A crystal is sought among 15 crystals of three elements whose longitudinal speed of sound lies within 0.1 km/s of 8.5 km/s. The candidates are calculated in turn with PET-OMat-S, run in UPET 0.3.1.

The following table gives the known mean atomic mass of every candidate.

| candidate | structure | mean atomic mass (u) |
|---|---|---|
| ZnNiSb2 | P-3m1 | 91.90 |
| LaLuFe4 | F-43m | 89.54 |
| CoNi2Pd | R3m | 70.68 |
| CoRhRu | I4mm | 87.64 |
| MgTiO3 | R-3 | 24.03 |
| Mn2ZnAg | P4/mmm | 70.78 |
| MnFe2Co | R3m | 56.39 |
| TiTaN2 | P-6m2 | 64.21 |
| VFeSi | half-Heusler | 44.96 |
| SrZn3Ga | I4mm | 70.70 |
| TiVW | Imma | 94.22 |
| Zr4Ni7Ge6 | Im-3m | 71.27 |
| Mn2FeNi | P4mm | 56.10 |
| TiHS2 | Cmcm | 28.25 |
| Ga3InAs4 | P-43m | 77.96 |

For crystals of three elements, earlier results suggest that a higher mean atomic mass usually comes with a lower longitudinal speed of sound, so the choice follows that trend.

We start with VFeSi, which gives 7.0 km/s. A candidate with a lower mean atomic mass should bring the value up. The next one is MgTiO3, whose mean atomic mass is 24.03 u, and it gives 8.5 km/s. Its result lies within the tolerance, so this is the crystal that was looked for.